**A target estimated Vickers hardness among crystals of space group P3m1**

This part records a search among 10 crystals of space group P3m1 for an estimated Vickers hardness of 8.42 GPa, within 0.20 GPa. Each candidate was calculated on its own with PET-OMat-S in UPET 0.3.1.

From earlier calculations I already have the bulk modulus of every candidate. They are listed here:

```
candidate   bulk modulus (GPa)
AlInAs2                   55.2
Si12SnC3                  87.8
AlGa2As2P                 66.3
SiGe                      71.1
Si5Ge7                    69.2
Ga6Sb3As2P                51.5
In6Sb3As2P                42.1
GaB2PN2                  180.8
Al6Sb3As2P                57.2
AlBAs2                    81.6
```

I chose candidates using a trend from earlier results for crystals of space group P3m1. Within this group, a higher bulk modulus is mostly accompanied by a higher estimated Vickers hardness. For the first candidate, AlInAs2, I obtained 4.62 GPa. The value lies below the target, so I went on to Si12SnC3, whose bulk modulus is higher (87.8 GPa). It gave 8.52 GPa. Since this result is within the tolerance, I stopped here. This is the crystal the search was for.